## Adjustment of share of Te replaced by Se to set the lattice parameter c of Te (P3_121)

Sought: the share of Te replaced by Se that gives Te (P3_121) a lattice parameter c of 5.5639 Å ± 0.0400 Å. Method: PBE+D3(BJ). Program: the unnamed code. Calculations are available only at 0, 16.7, 50, 83.3 and 100 %.

At 16.7 %, the calculation yields 5.8290 Å.

Above target, direction unknown. A second run at 83.3 % gives 5.2776 Å.

The straight line through the previous two results meets the target at roughly 49 %, so the next run is at 50 %, the closest setting available. It gives 5.5772 Å.

The target is reached at 50 % (5.5772 Å) in three runs.